**How the volume per atom of TiSnS4 (P3m1) depends on biaxial strain in the (0001) plane**

For TiSnS4 (P3m1), I searched for the biaxial strain in the (0001) plane that gives a volume per atom of 20.58 Å³, within 0.06 Å³. The runs used PBE+D3(BJ) in GPAW 26.7.0. The settings available to me are -2, -1, 0, +1 and +2 %, and nothing in between.

Starting at +1 %, I got 20.88 Å³.

The current value is too high. The relevant fact here is that stretching a crystal usually gives it more volume. Following it, the next setting is −1 %. That run gives 20.30 Å³.

The linear estimate from the last two runs is about 0.0 %. I used 0 %, the closest setting, and got 20.59 Å³.

This is close enough to 20.58 Å³. The search ends after three runs.